This search looked for the biaxial strain in the (0001) plane that brought the strain normal to the plane of B2PN (R3m) to 0.20 %, within 0.04 %, using PBE calculations in VASP 6.6.1. The calculations could be set up only at the following settings: -1.5, -0.75, +0.75 and +1.5 %.

A first run was made at +1.5 %, giving −0.35 %. The value so far was too low. Since a crystal that is stretched in a plane usually gets thinner across it, the next run used −0.75 %, which gave 0.18 %. That value was close enough to 0.20 %, and the search stopped there, having taken two runs.